At which biaxial strain in the (001) plane does the effective hole mass of SiGe3O8 (C2) come to 2.742 mₑ, within 0.010 mₑ? This is answered by PBEsol calculations carried out in Quantum ESPRESSO. Only -1, 0, +1 and +2 % are supported as settings for new runs.

The calculation at 0 % yields 2.714 mₑ. Too low. A second run at +2 % is needed to establish the direction and gives 2.815 mₑ. A straight line through the last two runs reaches the target at about +0.6 %. The nearest available setting is +1 %, which gives 2.784 mₑ. The target of 2.742 mₑ is bracketed by the adjacent settings 0 % and +1 %, neither of which is close enough. The best available result is therefore 2.714 mₑ, from 0 %. A straight line between the two results reaches 2.742 mₑ at approximately +0.4 %.

The table below gives every run described above, in the sequence in which the runs were carried out.

```
strain (%)  hole mass (mₑ)
0                    2.714
2                    2.815
1                    2.784
```